# Search over biaxial strain in the (001) plane for a chosen density of Fe8Co5Ni3 (P2/m)

For Fe8Co5Ni3 (P2/m), the biaxial strain in the (001) plane is varied until the density reaches 8.393 g/cm³ within 0.010 g/cm³. Each run is a PBE calculation in VASP 6.6.1. The data set covers -1.6, -0.8, 0, +0.8 and +1.6 % and no intermediate settings.

The first run, at 0 %, gives 8.293 g/cm³. It is known that stretching a crystal usually lowers its density. With the current value too low, the next setting is -1.6 %, and it gives 8.390 g/cm³. Since this lies within the tolerance of the target, no further runs are needed.